We search 13 crystals that contain phosphorus for a maximum zone-centre phonon frequency without LO shift of 709.1 cm⁻¹, within 20.0 cm⁻¹, calculating one candidate at a time with PBEsol in Quantum ESPRESSO 7.5. Earlier calculations give the bulk modulus for every candidate, as shown in the following table.

```
candidate     structure  bulk modulus (GPa)
AlGa2AsP2            Cm                80.2
Al3AsP2           I-4m2                81.9
B5As2P3             R3m               157.4
ZrCoP      half-Heusler               182.8
SrMg2AsP           P3m1                54.0
NaZnP            P4/nmm                49.8
Ca2PBr             R-3m                38.1
Al2InAsP2          P3m1                74.8
B2PN              I-42d               242.7
Al4P3N             Amm2                97.7
Al2GaAsP2         I-4m2                81.5
AlBP2              P3m1               108.4
Al4As3P           P-4m2                75.5
```

For crystals that contain phosphorus, earlier results indicate that the maximum zone-centre phonon frequency without LO shift is mostly higher where the bulk modulus is higher. The choice of candidates follows this. Starting with Al2GaAsP2, the result is 438.3 cm⁻¹. Below the target, the search moves to a higher bulk modulus and takes B5As2P3 (157.4 GPa). This gives 794.1 cm⁻¹. Above the target, the search moves to a lower bulk modulus and takes AlBP2 (108.4 GPa). This gives 695.4 cm⁻¹. With a result inside the tolerance, this is the crystal sought, found after three runs.